Here's the question: at which pressure does the effective hole mass of H4CN2O (P-42_1m) reach 4.453 mₑ, to within 0.030 mₑ? We answer it with rVV10 calculations in the unnamed plane-wave code. Before guessing, remember that the setting can only be 0, 2, 4 and 6 GPa, because those are the runs we are able to do.

First we try 0 GPa, which gives 4.758 mₑ.

Look at where we started: an end of the range, and the value was already too high. Only one direction is left, so we go to 2 GPa, which gives 4.460 mₑ.

Here the result is inside the tolerance, and the search is done after two runs.